# Finding the strain along [0001] under uniaxial stress at which Hf5CuSn3 (P6_3/mcm) attains a chosen volume per atom

The aim here is to find at which strain along [0001] under uniaxial stress the volume per atom of Hf5CuSn3 (P6_3/mcm) comes to 20.56 Å³, within 0.03 Å³. I answer this with PET-MAD-S 1.6 calculations in UPET. Calculations can be carried out only at the following settings: -2.4, -1.2, 0, +1.2 and +2.4 %.

The first run, at -1.2 %, gave 20.10 Å³. The value obtained so far was too low. Since stretching a crystal usually gives it more volume, I chose 0 % as the next setting, which gave 20.26 Å³. From a linear estimate through the last two points, the target should lie at roughly +2.2 %. I chose +2.4 % as the nearest available setting, which gave 20.56 Å³. This meets the target: at +2.4 % the value is 20.56 Å³, reached after three runs.